Screening crystals that contain antimony for a target maximum atomic spin moment

Among 10 crystals that contain antimony, one with a maximum atomic spin moment of 3.587 μB, within 0.060 μB, was sought. Candidates were calculated one after another with PBEsol, using VASP.

Earlier calculations had given the density of states near the Fermi level for each candidate, listed in the table below.

```
candidate           DOS within 0.2 eV of the Fermi level (states/eV per atom)
NaFe2Sb2 (I4/mmm)                                                       0.495
BaRu2Sb2S (P4/mmm)                                                      0.867
Gd2AuSb4 (P-4m2)                                                        0.527
CrNiSb (P-62m)                                                          0.454
Mn2CoCuSb2 (P-4m2)                                                      0.285
CsFeSb (P4/nmm)                                                         1.182
Fe3Ag3Sb2 (P4mm)                                                        0.503
FeNiSbCl (P3m1)                                                         0.649
Fe2Sb2P3Cl3 (Pmm2)                                                      0.602
MnCrSbP (P3m1)                                                          0.844
```

The search was guided by a trend seen earlier for crystals that contain antimony: where the density of states near the Fermi level was higher, the maximum atomic spin moment was mostly smaller.

The first candidate was BaRu2Sb2S, whose maximum atomic spin moment came out as 0.590 μB. Too low. The search moved to a lower density of states near the Fermi level and chose CrNiSb, at 0.454 states/eV per atom, which gave 3.077 μB. Drawing a straight line through the previous two results pointed to a density of states near the Fermi level of about 0.369 states/eV per atom. Among those left, Mn2CoCuSb2 (0.285 states/eV per atom) was closest. Its result was 3.586 μB. This was the crystal sought, and the search ended after three runs.